The question is at which strain along [0001] under uniaxial stress the minimum direct gap of ZnSe (wurtzite) reaches 2.36 eV, within 0.01 eV. Calculations with HSE06@PBE in GPAW answer it. Relaxation of the structures was done separately, with PBEsol. Each run must use one of the settings -0.5, 0, +0.5 and +1 %.

A first calculation at 0 % yields 2.43 eV. This is too high. One run does not show which way to go. A second run at +1 % gives 2.36 eV. The result matches the target of 2.36 eV within the tolerance. The search stops after two runs.